The aim is to find, among 15 crystals of two elements, one with a mean nearest-neighbour distance of 2.496 Å, within a tolerance of 0.030 Å. The calculations use WC in GPAW and are done one candidate at a time. For all candidates the mean atomic mass is already known. It is listed here.

```
candidate            mean atomic mass (u)
NiRu (CsCl type)                     79.9
NiAg (P4/mmm)                        83.3
SnC (zinc blende)                    65.4
CsBi2 (cubic Laves)                 183.6
AlCu (R-3m)                          45.3
SnSe (rock salt)                     98.8
Cu3Pt (Pmmm)                         96.4
HfS2 (Fd-3m)                         80.9
Ru3W (P6_3/mmc)                     121.8
WS3 (ReO3 type)                      70.0
Hf2Au (I4/mmm)                      184.7
SnC (P3m1)                           65.4
RuO2 (rutile)                        44.4
AlP (rock salt)                      29.0
Au3Pd (Cu3Au type)                  174.3
```

Among crystals of two elements, a higher mean atomic mass has mostly gone with a larger mean nearest-neighbour distance in earlier results. We use this to pick the next candidate. First we calculate Ru3W, which gives 2.676 Å. Since the result exceeds the target, the next choice is SnSe, whose mean atomic mass of 98.8 u is lower. It yields 2.969 Å. The result for SnSe moved away from the target, against the rule of thumb, so the mean atomic mass is not all that counts. The search continues. Since the result exceeds the target, the next choice is RuO2, whose mean atomic mass of 44.4 u is lower. It yields 1.931 Å. A linear estimate from the last two results points to a mean atomic mass of about 74.0 u. The closest candidate left is WS3, at 70.0 u. It gives 2.323 Å. The last two results, joined by a straight line, suggest a mean atomic mass of about 81.3 u. Among those left, HfS2 (80.9 u) is closest. The result is 2.536 Å. From a linear estimate based on the last two results, the target should lie at a mean atomic mass of roughly 78.9 u. We take NiRu, whose mean atomic mass of 79.9 u is nearest, and get 2.500 Å. This crystal meets the target of 2.496 Å, and the search stops after six runs.